### Selecting from crystals of space group F-43m by net spin moment per atom

Find which of 13 crystals of space group F-43m has a net spin moment per atom within 0.050 μB of 2.068 μB. Each candidate is calculated in turn, using PBEsol in VASP 6.6.1.

The candidates and their mean nearest-neighbour distances, as found in earlier calculations, are given in the table.

<table>
<tr><th>candidate</th><th>mean nearest-neighbour distance (Å)</th></tr>
<tr><td>ZnCo5O8</td><td>1.902</td></tr>
<tr><td>Fe2NiSi</td><td>2.410</td></tr>
<tr><td>MnCoNiGe</td><td>2.464</td></tr>
<tr><td>KEuHfWO6</td><td>2.140</td></tr>
<tr><td>Cr4CdCoO8</td><td>1.984</td></tr>
<tr><td>Co5CuO8</td><td>1.892</td></tr>
<tr><td>ZrHfFe4</td><td>2.575</td></tr>
<tr><td>GdScFe4</td><td>2.607</td></tr>
<tr><td>MnCr4FeS8</td><td>2.318</td></tr>
<tr><td>AlGaOs4O8</td><td>1.929</td></tr>
<tr><td>YNbFe4</td><td>2.582</td></tr>
<tr><td>BaSrPrSbO6</td><td>2.230</td></tr>
<tr><td>MnAl4HgSe8</td><td>2.537</td></tr>
</table>

Among crystals of space group F-43m, a larger mean nearest-neighbour distance has mostly gone with a larger net spin moment per atom in earlier results, and we use this to choose. The first candidate is KEuHfWO6. Its net spin moment per atom comes out at 0.686 μB. Below target, so the next candidate has a larger mean nearest-neighbour distance. This is GdScFe4, at 2.607 Å, giving 2.086 μB. That matches the target within the tolerance, and the search is complete after two runs.